### Matching a target minimum direct gap within crystals that contain cadmium

This report follows a search among 16 crystals that contain cadmium. The target is a minimum direct gap of 1.07 eV within 0.08 eV, and we calculate each candidate with PBE+rVV10L in VASP. All structures have already been relaxed with PBEsol, and we use them as they are. For every candidate, the mean atomic mass is known in advance. The table lists it.

| candidate | structure | mean atomic mass (u) |
|---|---|---|
| CdSnO3 | C2/m | 55.8 |
| BaCdSbF | P4/nmm | 97.6 |
| Cd2As2O7 | C2/m | 44.2 |
| CdS2 | Pa-3 | 58.8 |
| BeCd5Se3S3 | P3m1 | 75.3 |
| CdSnO3 | Pnma | 55.8 |
| CdSnO3 | R-3 | 55.8 |
| MgCdSeS | R3m | 61.9 |
| HfCd2GeO6 | R3 | 57.2 |
| Cd4TeSe2S | Pm | 95.9 |
| Cd2SiGeO6 | R-3 | 42.2 |
| ZnCdSeS | R3m | 72.2 |
| Cd5HgSe3S3 | P3m1 | 91.3 |
| Cd2HgS3 | Imm2 | 86.9 |
| CdPbSeS | R3m | 107.7 |
| BaCdBiF | P4/nmm | 119.4 |

For crystals that contain cadmium, earlier results show that the minimum direct gap mostly falls as the mean atomic mass rises, with a higher mean atomic mass giving a smaller minimum direct gap. This steers the search.

1. First we calculate BaCdBiF and obtain 0.15 eV.
2. The result is too low, so we move to a crystal with a lower mean atomic mass: Cd2HgS3, with 86.9 u. It gives 0.52 eV.
3. We are below the target and move to a lower mean atomic mass: ZnCdSeS, at 72.2 u, yields 0.62 eV.
4. Too low. We therefore turn to HfCd2GeO6, whose mean atomic mass is lower at 57.2 u, and obtain 2.16 eV.
5. A linear estimate from the last two results suggests a mean atomic mass of roughly 67.8 u. The closest remaining candidate is MgCdSeS, with 61.9 u, whose calculation yielded 1.35 eV.

After five runs, the search stops here. The results point to a mean atomic mass between 61.9 u and 72.2 u for the wanted crystal, yet no untried candidate lies in that interval. The nearest value comes from MgCdSeS, with 1.35 eV.